Finding the biaxial strain in the (010) plane that gives SiO2 (C2/c) a chosen band gap

At which biaxial strain in the (010) plane does the band gap of SiO2 (C2/c) come to 5.70 eV, within 0.01 eV? We answer this with AM05 calculations in VASP. We can run the calculation at -1.6, -0.8, 0, +0.8 and +1.6 %, and at no other setting.

We start at 0 %. The result is 5.75 eV. The value lies above the target. The direction is not yet known. So we try -0.8 %, which gives 5.79 eV.

From the last two runs, a straight line gives about +1.00 %. We take +0.8 %, the nearest setting. It returns 5.70 eV. This is close enough. The search is complete after three runs.

All runs from the steps above are collected below in the order in which they were made.

```
strain (%)  band gap (eV)
0                    5.75
-0.8                 5.79
0.8                  5.70
```